In this exercise, the elastic constant C44 of 13 crystals of four elements is calculated candidate by candidate with PET-OMat-S in UPET, until one is found at 66.29 GPa within 4.00 GPa.

The table below lists the mean nearest-neighbour distance of the candidates, as obtained in earlier calculations.

| candidate | structure | mean nearest-neighbour distance (Å) |
|---|---|---|
| Sc2FeBiO6 | R3 | 2.078 |
| Hf6VSiC4 | P-6m2 | 2.371 |
| LaRuBi2O6 | R3 | 2.170 |
| TaNbCN | P6_3mc | 2.200 |
| Al3GaB2N6 | P31m | 1.715 |
| LaCeFe2Ge2 | P4mm | 2.605 |
| CuRhSbAs | P3m1 | 2.590 |
| LaCrSO2 | P4/mmm | 2.252 |
| Al6CoCuMo | I4mm | 2.484 |
| CaAl2SiPb | P3m1 | 2.684 |
| Al2Fe6Si3Sn | P3m1 | 2.415 |
| Al3NiPtRh | P4mm | 2.567 |
| ZrWSiN | R3m | 2.292 |

Among crystals of four elements, a larger mean nearest-neighbour distance has mostly gone together with a lower elastic constant C44 in earlier results. We use this tendency to choose among the candidates. We begin with Hf6VSiC4, for which the calculation gives 104.86 GPa. This is too high, so a crystal with a larger mean nearest-neighbour distance is taken next: CuRhSbAs, with a mean nearest-neighbour distance of 2.590 Å. It gives 12.87 GPa. The last two results suggest, on a straight line, a mean nearest-neighbour distance of about 2.463 Å. We therefore calculate Al6CoCuMo, whose mean nearest-neighbour distance of 2.484 Å is the closest remaining, and obtain 46.31 GPa. Assuming a straight-line relation between the last two results, we arrive at a mean nearest-neighbour distance of about 2.421 Å. Taking Al2Fe6Si3Sn, at 2.415 Å the nearest remaining, we find 66.92 GPa. This crystal is therefore the one sought, and the search ends here.